We determine the pressure for which the density of HfSnSe4 (P-3m1) equals 7.658 g/cm³ within 0.040 g/cm³, and we do so by running PBE+D3(BJ) calculations in VASP. Our runs are limited to the settings 0, 1.5, 3 and 6 GPa.

The first run, at 0 GPa, gives 6.780 g/cm³. The current value is too low, and pressure raises the density. The next setting is therefore 1.5 GPa. It returns 7.064 g/cm³. We fit a straight line to the last two runs and find the target at roughly 4.6 GPa. Running at 6 GPa, the nearest available setting, gives 7.665 g/cm³. Since the value is within the tolerance, the search ends.